# Setting the volume per atom of GeSnO4 (P2/c) by varying the biaxial strain in the (100) plane

At which biaxial strain in the (100) plane does the volume per atom of GeSnO4 (P2/c) come to 10.229 Å³, within 0.020 Å³? This question is answered here with rigid-ion Morse calculations in LAMMPS. Only the settings -3.6, -2.4, -1.2 and 0 % were available for the runs.

The first run, at 0 %, gives 10.523 Å³. Physics gives a clear hint here: stretching a crystal usually gives it more volume. With the value too high, the next setting to try was −1.2 %, and it produced 10.382 Å³. According to a straight line through the last two points, the target lies at about −2.5 %. The nearest setting that can be used is −2.4 %, which gives 10.238 Å³. The run at −2.4 % gives 10.238 Å³, which meets the target of 10.229 Å³, so the search ends after three runs.